### Search for a target density of states near the Fermi level among films with (001) faces

Among 11 films with (001) faces, we searched for one with a density of states near the Fermi level of 0.312 states/eV per atom to within 0.030 states/eV per atom. Each candidate was calculated in turn with r2SCAN+rVV10 as implemented in the unnamed plane-wave code.

Previous calculations give the mean nearest-neighbour distance of all candidates. They are summarised in the table that follows.

| candidate | crystal structure | film | mean nearest-neighbour distance (Å) |
|---|---|---|---|
| Ga4Ni3(001) | C2/m | 4.6 Å | 2.373 |
| ZrAg(001) | P4/nmm | 13.1 Å | 2.879 |
| Hf2Cd(001) | I4/mmm | 20.6 Å | 3.049 |
| ThSb(001) | rock salt | 15.7 Å | 3.126 |
| Th2SbAs(001) | – | 13 Å, As at the surface | 3.052 |
| NiPdSiGe(001) | P2_1/m | 6.0 Å | 2.339 |
| NiSn(001) | Pnma | 8.7 Å | 2.517 |
| ZrRuP(001) | Pnma | 14.6 Å | 2.486 |
| Hf2TiC3(001) | I4/mmm | 13.5 Å | 2.189 |
| NiSi(001) | Pnma | 11.0 Å | 2.258 |
| Sr2FeO3(001) | Immm | 12.4 Å | 2.158 |

Among films with (001) faces, a larger mean nearest-neighbour distance mostly goes with a higher density of states near the Fermi level, according to earlier results. We use this to guide the search.

1. The first calculation, for Hf2Cd(001), gave 0.940 states/eV per atom.
2. The value was too high. The next candidate, NiSi(001), has a smaller mean nearest-neighbour distance of 2.258 Å, and it gave 0.347 states/eV per atom.
3. A straight line through the last two results puts the target at a mean nearest-neighbour distance of about 2.211 Å. Of the remaining candidates, Hf2TiC3(001) comes nearest, at 2.189 Å, and it gave 0.132 states/eV per atom.

The search ended without a match. Given the results so far and the rule that guided the search, the wanted crystal should have a mean nearest-neighbour distance between 2.189 Å and 2.258 Å. None of the untried candidates falls within this interval. The closest result was that of NiSi(001), at 0.347 states/eV per atom.